At what biaxial strain in its plane does the band gap of WS2 (single layer) reach 1.40 eV within 0.05 eV? Runs with PBEsol in ABINIT 10.8.3 settle this. Calculations are available only at 0, +1.2, +2.4 and +4.8 %, so the answer must be chosen from these settings.

At 0 %, the starting point, the result is 1.93 eV. A value above the target at the extreme first setting leaves only the settings on one side. Of these, +1.2 % comes next and yields 1.73 eV. A linear estimate from the last two results puts the target at about +3.2 %, so the run is made at +2.4 %, the closest setting available, and gives 1.42 eV. This meets the target of 1.40 eV within the tolerance, and no further runs are needed.